The formation energy of Sn2SeS3 (P-3m1) as we varied the share of Sn replaced by Hf

We wanted to find the share of Sn replaced by Hf at which Sn2SeS3 (P-3m1) had a formation energy of -0.8811 eV/atom, give or take 0.0600 eV/atom. For that we ran PBE+D3(BJ) in the unnamed code. Only the settings 0, 25, 50, 75 and 100 % are admissible for the calculations.

To begin with we ran at 75 %, and the result was -1.2821 eV/atom. The value so far was too low. One point could not tell us the direction, so a second run at 100 % was needed, and it gave -1.5997 eV/atom. Going by a straight line through the two latest results, the target sat at roughly 43 %. The closest setting on offer was 50 %, which came out at -0.9986 eV/atom. The last change helped but fell short, so the next run went further, at 25 %, and gave -0.7207 eV/atom. No available setting gave a result within the tolerance of the target. The two neighbours 25 % and 50 % straddled -0.8811 eV/atom, and 50 % was the closer of them, with -0.9986 eV/atom. A straight line through both results crossed the target near 39 %.